At which pressure does the density of CuAuO4 (Amm2) reach 8.459 g/cm³, within 0.020 g/cm³? This is answered with PBE+D3(BJ) calculations in VASP. Possible runs are restricted to the settings 0, 1, 2 and 4 GPa.

A first calculation at 1 GPa gives 8.135 g/cm³.

The value so far is too low. Since pressure raises the density, the next setting should lie on the side that corrects this, so the next run uses 4 GPa. It gives 8.468 g/cm³. This is within the tolerance, so the search stops here.